The search covers 15 crystals that contain sodium, with the aim of finding a static permittivity of 3.20 (tolerance 0.40). Candidates were calculated one after another with PBEsol in VASP. The candidates and their minimum direct gaps, as obtained in earlier calculations, are as follows.

| candidate | structure | minimum direct gap (eV) |
|---|---|---|
| NaHgAs3O6 | R3 | 1.79 |
| NaIO4 | I4_1/a | 1.85 |
| NaLi2As | Heusler | 1.61 |
| NaYF4 | R-3m | 6.78 |
| KNa2AsO4 | I-42m | 3.78 |
| K2Na3Cl5 | I4/mmm | 4.81 |
| NaBO2 | I-42d | 6.33 |
| NaO | P-62m | 2.27 |
| Na3LiAl4O8 | C2 | 3.81 |
| NaGaSe2 | I-42d | 1.74 |
| Na3NbS4 | P-43m | 3.04 |
| NaTaN2 | R-3m | 1.85 |
| Na3AsS4 | I-43m | 1.38 |
| NaTiCuN2 | P-4m2 | 1.40 |
| BaNa3LuSe4 | P-43m | 2.45 |

Among crystals that contain sodium, a larger minimum direct gap has mostly gone with a lower static permittivity in earlier results, and the selection was made accordingly.

The search starts with Na3AsS4, which gives 11.12. Since the value exceeds the target, NaLi2As was taken next because of its larger minimum direct gap of 1.61 eV. The result is 16.03. Contrary to the expected trend, the result for NaLi2As is further from the target. The minimum direct gap is therefore not all that counts. Further candidates were calculated. Since the value exceeds the target, NaIO4 was taken next because of its larger minimum direct gap of 1.85 eV. The result is 9.29. This is above the target, so a crystal with a larger minimum direct gap was chosen next: NaO, whose minimum direct gap is 2.27 eV. It gives 5.84. Connecting the last two results by a straight line gives a minimum direct gap of about 2.59 eV for the target. The next candidate, BaNa3LuSe4 (2.45 eV), gives 7.56. BaNa3LuSe4 moved the result away from the target. The minimum direct gap thus does not fully govern the outcome, and the search was continued. Since the value exceeds the target, Na3NbS4 was taken next because of its larger minimum direct gap of 3.04 eV. The result is 3.26. This crystal is the one sought, and the search ends after six runs.